### Finding the share of K replaced by Cs that gives KI (rock salt) a chosen longitudinal speed of sound

The question is which share of K replaced by Cs brings the longitudinal speed of sound of KI (rock salt) to 2.52 km/s, within 0.02 km/s. Runs with PBEsol in VASP 6.6.1 are used to find it. Runs could be carried out at 0, 25, 50, 75 and 100 % and at no other setting.

At 100 %, the result is 2.04 km/s. The first run was made at an extreme setting. Its result was too low. This left only the settings on one side as candidates. The next choice was 75 %, which gave 2.13 km/s. The result moved toward the target without reaching it. A run further along, at 25 %, gives 2.36 km/s. The change was in the right direction but insufficient. The search continues at 0 %, which yields 2.52 km/s. This result lies within the tolerance, so the search ends here.